The question here is which of 10 crystals that contain indium has a Young's modulus of 80 GPa, within 7 GPa. The Young's modulus is calculated with PET-MAD-S 1.6 in UPET 0.3.1, one candidate at a time. From earlier calculations, the formation energy of each candidate is already known. Here they are:

```
candidate	formation energy (eV/atom)
AgInTe2 (R3m)	-0.320
InAg5AuSn (I2_12_12_1)	-0.019
Ga4In6SbAs3P6 (Pm)	-0.360
YScInN3 (I4mm)	-1.352
ScGa6InN8 (P-42m)	-0.705
Al2In4SbAs3P2 (P1)	-0.406
GaIn2BiSb2 (Imm2)	-0.163
In3Cd2Ag3 (P-6m2)	-0.001
Li2InPb (I4/mmm)	-0.329
AlIn3SbN3 (Pmm2)	-0.087
```

The choice was guided by earlier results for crystals that contain indium, where those with a higher formation energy mostly had a lower Young's modulus. Starting with In3Cd2Ag3, the result was 43 GPa. Too low, so the search moved to a lower formation energy. The next candidate, GaIn2BiSb2 with -0.163 eV/atom, gave 56 GPa. The linear estimate from the last two results is a formation energy of about -0.462 eV/atom. The remaining candidate nearest to that is Al2In4SbAs3P2, at -0.406 eV/atom, and it gave 77 GPa. That matches the target of 80 GPa within the tolerance, so this is the crystal I was looking for. It took three runs to find it.